Which of 8 crystals of four elements has a maximum zone-centre phonon frequency without LO shift of 381 cm⁻¹, within 20 cm⁻¹? We calculate the maximum zone-centre phonon frequency without LO shift one candidate at a time with PET-OMAD-S in UPET.

The table below lists the volume per atom of each candidate from earlier calculations.

```
candidate    structure  volume per atom (Å³)
YAlInSb3          I4mm                26.842
MgPbTeSe           R3m                26.868
Sc2Ga2InN5        C2/m                10.800
TiTaW2N4          P3m1                11.942
InCuAu2Sb         P3m1                19.710
TaNbRuW          F-43m                15.867
Zr2ZnCuSi4       P-4m2                15.338
Mg3Hg4Se5S2        R3m                26.629
```

We choose candidates using a trend from earlier results for crystals of four elements: where the volume per atom is larger, the maximum zone-centre phonon frequency without LO shift is mostly lower. The first candidate is TiTaW2N4, and its maximum zone-centre phonon frequency without LO shift comes out as 712 cm⁻¹. We need a lower result, so we take InCuAu2Sb, with a larger volume per atom of 19.710 Å³. The calculation gives 165 cm⁻¹. A straight line through the last two results puts the target at a volume per atom of about 16.643 Å³. Of the crystals left, TaNbRuW comes nearest, with 15.867 Å³. It gives 246 cm⁻¹. The result is too low. Next comes Zr2ZnCuSi4, whose volume per atom is smaller at 15.338 Å³, and it yields 372 cm⁻¹. So this crystal is the one we look for, found after four runs.